Calculations with PET-OMat-S in UPET are used to find out which pressure brings the density of BaTiO3 (cubic perovskite) to 6.307 g/cm³, to within 0.030 g/cm³. Calculations can only be carried out at the following settings: 0, 4, 8, 12 and 16 GPa.

Starting at 0 GPa, the calculated value is 5.901 g/cm³. At this stage the value is too low. Since pressure raises the density, the search moved to 4 GPa, and the calculation there gave 6.042 g/cm³. Drawing a straight line through the last two results puts the target at about 11.5 GPa. The closest available setting is 12 GPa, and there the value is 6.295 g/cm³. The result is within the tolerance, so the search is complete after three runs.